Find which of 14 crystals with the zinc-blende structure has a band gap within 0.2 eV of 4.3 eV. Each candidate is calculated in turn, using r2SCAN in VASP 6.6.1. The candidates and their formation energies, as found in earlier calculations, are given in the table.

| candidate | formation energy (eV/atom) |
|---|---|
| BiTe | 0.2395 |
| NbSi | 0.8706 |
| BP | -0.4943 |
| SiSn | 0.1495 |
| MgO | -2.8870 |
| ZnTe | -0.5662 |
| TaSn | 1.5761 |
| ZnS | -0.9835 |
| BeO | -3.0058 |
| BeSe | -0.9406 |
| CsSb | 0.6695 |
| ZnSe | -0.8471 |
| ZnO | -1.6521 |
| HgS | -0.1949 |

In earlier results for crystals with the zinc-blende structure, the formation energy and band gap mostly move in opposite directions, a higher formation energy going with a smaller band gap. This shapes the choice.

The first candidate is NbSi. Its band gap comes out at 0.0 eV. The result is too low, so a crystal with a lower formation energy comes next: ZnO, with a formation energy of -1.6521 eV/atom. It gives 1.1 eV. Too low. We therefore take BeO, whose formation energy is lower (-3.0058 eV/atom), and obtain 7.8 eV. Above target, so the next candidate has a higher formation energy. This is MgO, at -2.8870 eV/atom, giving 4.3 eV. This crystal therefore meets the requirement, which ends the search.